The search covers 11 crystals that contain sodium, of which one with an electronic permittivity of 4.01, to within 0.08, is required. Each candidate is calculated individually with PBEsol in Quantum ESPRESSO. Prior to these calculations, all structures were relaxed with PBE. Previous calculations supply the following values of the band gap for the candidates.

| candidate | band gap (eV) |
|---|---|
| NaTiTlF6 (F-43m) | 3.82 |
| NaNbO3 (R3m) | 2.39 |
| NaHO (Cmcm) | 2.76 |
| NaF (rock salt) | 5.95 |
| Na3LiF4 (Pm-3m) | 6.29 |
| NaLiPtH4 (I-4m2) | 2.09 |
| KNaTiF6 (F-43m) | 4.79 |
| NaLi3F4 (Pm-3m) | 7.46 |
| NaCl (rock salt) | 4.85 |
| Na2MgC2O6 (R-3) | 4.40 |
| Na2PtH4 (I4/mmm) | 2.06 |

In earlier results for crystals that contain sodium, the band gap and the electronic permittivity mostly move in opposite directions, those with a larger band gap having a lower electronic permittivity. This serves as a guide to the choice.

1. The search begins with NaHO, whose electronic permittivity is calculated to be 2.38.
2. Being too low, this value points to a crystal with a smaller band gap. NaLiPtH4, with 2.09 eV, is calculated next and gives 4.01.

Accordingly, this is the crystal that was looked for, and no further candidates need be examined.